Among 10 crystals of 5 elements, a crystal with a transverse speed of sound of 2.013 km/s ± 0.050 km/s is sought. Candidates are calculated one after another using MACE at the MACE-MPA-0 level. The table below lists the mean nearest-neighbour distance of the candidates, as determined in earlier calculations.

```
candidate               mean nearest-neighbour distance (Å)
CsScWMoO8 (P3m1)                                      1.962
MgZnGa2In2O8 (Pm)                                     2.010
Zn2Cd2GeSnO8 (Pmm2)                                   2.019
LuScSiGeO7 (P1)                                       1.775
SiGeCSO (Cc)                                          1.825
Ba4BiSb2AsO12 (I4/mmm)                                2.225
CdCu2GeSe2S2 (C2)                                     2.365
HfCd2Cu4SnS8 (Amm2)                                   2.375
GaCuSiSnO6 (R3)                                       1.888
Ba3GeSnB6O16 (P1)                                     1.619
```

For crystals of 5 elements, earlier results indicate that the transverse speed of sound is mostly lower where the mean nearest-neighbour distance is larger. The candidates are chosen on this basis. Zn2Cd2GeSnO8 was calculated first and yielded 2.759 km/s. Since the value was above the target, CdCu2GeSe2S2 was tried next, with a larger mean nearest-neighbour distance of 2.365 Å. The result was 2.084 km/s. To bring the value down, the search moved to a larger mean nearest-neighbour distance: HfCd2Cu4SnS8, with 2.375 Å, gave 2.001 km/s. This is within the tolerance of the target, so this crystal is the one sought, and the search was ended after three runs.